For NaFeO2 (C2/m), the biaxial strain in the (001) plane that brings the density to 4.43 g/cm³ within 0.01 g/cm³ was sought through calculations with AM05 in SIESTA. Only the values -2, -1, 0, +1 and +2 % can be sampled in the calculations.

The calculation at 0 %, the first of the series, gave 4.37 g/cm³. The result up to this point was too low. This, together with the fact that stretching a crystal usually lowers its density, led to -1 % being calculated next, and 4.43 g/cm³ was obtained. This lies within the tolerance, and the search was ended after two runs.